Let us find the biaxial strain in the (001) plane at which SrTiBePb2 (P4/nmm) reaches a mean nearest-neighbour distance of 2.8747 Å, to within 0.0010 Å. We try settings one at a time, calculating each with UPET at the PET-OMat-S level. For this exercise, a calculation can be done at -1.5, -0.75, 0, +0.75 and +1.5 %, but not in between or beyond these values.

Our first try is at 0 %, and it comes out at 2.8606 Å. So far the result is too low. Here it helps that stretching a crystal usually moves its atoms apart. Following that, we move to +1.5 %, which gives 2.8751 Å. The result falls within the tolerance, so the search is finished after two runs.